Choice of biaxial strain in the (001) plane for a target density of Zr2HfTi3N6 (Cm)

The density of Zr2HfTi3N6 (Cm) should reach 7.20 g/cm³, within 0.03 g/cm³. The biaxial strain in the (001) plane needed for this is found by MACE-MPA-0 calculations in MACE. The available settings are limited to -3, -1.5, 0, +1.5 and +3 %.

We start at 0 % and obtain 7.50 g/cm³.

Because stretching a crystal usually lowers its density, a value that is too high points to the next setting, +3 %. It gives 7.20 g/cm³.

This satisfies the target within tolerance, and the search ends.